We searched for the share of I replaced by H at which NaI (rock salt) had an effective hole mass of 1.540 mₑ, allowing a deviation of 0.040 mₑ. All runs used MS2 in GPAW. We restricted ourselves to 0, 50, 75 and 100 %, because no calculations could be carried out at any other setting.

Our first run was at 50 %. It gave 1.379 mₑ. Too low. One run did not tell us the direction, so we made a second one at 100 % and got 1.553 mₑ.

That result fell within the tolerance of the target, and we ended the search after two runs. If we interpolated between our runs, exactly 1.540 mₑ would come at about 96.3 %.